# Search over strain along [100] under uniaxial stress for a wanted volume per atom of ZrTi3Si8 (C222)

This search looked for the strain along [100] under uniaxial stress that brought the volume per atom of ZrTi3Si8 (C222) to 14.204 Å³, with a tolerance of 0.020 Å³, using PBEsol in GPAW 26.7.0. Calculations could be carried out only at -2, -1, 0, +1 and +2 %.

A first calculation was made at 0 %. The result was 14.459 Å³. The run left the value too high. As stretching a crystal usually gives it more volume, the setting was moved to -1 %, and the result was 14.336 Å³.

A linear estimate from the last two runs put the target at about -2.1 %, so the next run was made at the nearest available setting, -2 %. It gave 14.213 Å³. The result lay close enough to the target of 14.204 Å³, so the search stopped here.